Searching among crystals of two elements for a given maximum zone-centre phonon frequency without LO shift

Calculations with LDA in CP2K 2026.2 are used to find which of 10 crystals of two elements has a maximum zone-centre phonon frequency without LO shift of 485.2 cm⁻¹, within 10.0 cm⁻¹. They are made for one candidate at a time. For each candidate, the mean nearest-neighbour distance is already known from previous calculations, and the table below gathers them.

| candidate | mean nearest-neighbour distance (Å) |
|---|---|
| MnCo (WC type) | 2.3847 |
| NiAg3 (P4/mmm) | 2.6542 |
| InAs (rock salt) | 2.8096 |
| InP (rock salt) | 2.7148 |
| GeAs (rock salt) | 2.6528 |
| CdO (rock salt) | 2.3343 |
| InSb (zinc blende) | 2.7986 |
| MoC (WC type) | 2.1727 |
| CdCl2 (R-3m) | 2.6200 |
| Si5Sn3 (P-4m2) | 2.4859 |

Earlier results for crystals of two elements show that those with a larger mean nearest-neighbour distance mostly have a lower maximum zone-centre phonon frequency without LO shift. This guides the choice of the next candidate. The search starts with GeAs. Its maximum zone-centre phonon frequency without LO shift is 54.9 cm⁻¹. Since the value is too low, the next candidate is CdO, with a smaller mean nearest-neighbour distance of 2.3343 Å. Its result is 265.7 cm⁻¹. To bring the value up, we move to a smaller mean nearest-neighbour distance and take MoC, at 2.1727 Å. The calculation gives 625.0 cm⁻¹. At this point the search ends without a match. The results so far, together with the rule that guided the search, indicate that the crystal we want should have a mean nearest-neighbour distance between 2.1727 Å and 2.3343 Å. None of the untried candidates falls in that range. The closest result came from MoC, at 625.0 cm⁻¹.